### A target electron affinity among films with (11-20) faces

This search looks for an electron affinity of 3.37 eV, within 0.05 eV, among 10 films with (11-20) faces. Each candidate is calculated in turn with HSE06 in VASP. All structures had been relaxed with PBE before these calculations.

For each candidate, the band gap is known from previous calculations. These values are shown below.

| candidate | crystal structure | film | band gap (eV) |
|---|---|---|---|
| MgCd2Te3(11-20) | P3m1 | 4.6 Å | 2.976 |
| MgPbSeS(11-20) | R3m | 6.1 Å | 1.397 |
| HgCdSe2(11-20) | P3m1 | 8.8 Å | 1.831 |
| Al2BiAs(11-20) | R3m | 8.6 Å | 1.268 |
| AlInSbAs(11-20) | R3m | 8.8 Å | 1.547 |
| Al5B5As8P2(11-20) | – | 9 Å, P at the surface | 1.031 |
| Al2TeC(11-20) | – | 7 Å, Te at the surface | 1.500 |
| TlSbTe2(11-20) | R-3m | 11.2 Å | 0.340 |
| NaCuCl2(11-20) | P3m1 | 8.1 Å | 3.746 |
| AlIn2P3(11-20) | P3m1 | 4.1 Å | 2.714 |

In earlier results for films with (11-20) faces, a larger band gap usually accompanies a smaller electron affinity. Candidates are chosen with this in mind.

1. We start with NaCuCl2(11-20), which gives 2.15 eV.
2. The result is too low. We therefore pick a crystal with a smaller band gap: HgCdSe2(11-20), at 1.831 eV. It gives 4.39 eV.
3. We draw a straight line through the last two results. It places the target near a band gap of 2.703 eV. The nearest remaining candidate, AlIn2P3(11-20) at 2.714 eV, gives 3.36 eV.

This lies within the tolerance, so this crystal is the one looked for.